The question is which of these 10 gallium-doped crystals has a substitution energy of 0.494 eV, within 0.060 eV. The substitution energy is calculated with r2SCAN in the unnamed plane-wave code, one candidate at a time.

The table lists the change in volume per atom for each candidate, as obtained in earlier calculations.

| candidate | crystal structure | defect | change in volume (%) |
|---|---|---|---|
| Ti2AlN | P6_3/mmc | Ga-doped, cell of 32 atoms | −0.16 |
| ZnBeTe2 | I-42d | Ga-doped, cell of 32 atoms | 1.07 |
| Nb3Sn | Pm-3n | Ga-doped, cell of 32 atoms | −0.95 |
| CaSi2 | R-3m | Ga-doped, −1.2% biaxial strain in the (0001) plane, cell of 48 atoms | −0.09 |
| WMoSi2Ge2 | Cmmm | Ga-doped, cell of 36 atoms | −0.03 |
| TaGe2 | P6_222 | Ga-doped, cell of 27 atoms | −0.14 |
| Mg3Zn5O8 | Cm | Ga-doped, cell of 32 atoms | 0.87 |
| Al8SbAs7 | C2 | Ga-doped, cell of 32 atoms | −0.06 |
| W3MoSi8 | Cmmm | Ga-doped, cell of 36 atoms | 0.45 |
| Si3GeO8 | C2 | Ga-doped, cell of 48 atoms | 1.14 |

Earlier results for gallium-doped crystals show that those with a larger change in volume per atom mostly have a higher substitution energy. That guides the choice of the next candidate. The search begins with Ga-doped Si3GeO8, which gives 6.229 eV. That is too high, so the next pick has a smaller change in volume per atom: Ga-doped Nb3Sn, with −0.95 %. It gives 0.062 eV. Too low. The next candidate is Ga-doped TaGe2, whose change in volume per atom is larger at −0.14 %, and it gives −0.310 eV. The result for Ga-doped TaGe2 moved away from the target, against the rule of thumb, so the change in volume per atom is not all that matters here. The search goes on. Since the value falls short, a candidate with a larger change in volume per atom comes next. That is Ga-doped WMoSi2Ge2 (−0.03 %), which gives −0.241 eV. The last result lies below the target. Going to a larger change in volume per atom, the choice is Ga-doped W3MoSi8 with 0.45 %, giving 0.531 eV. This is close enough to 0.494 eV, and the search ends here after five runs.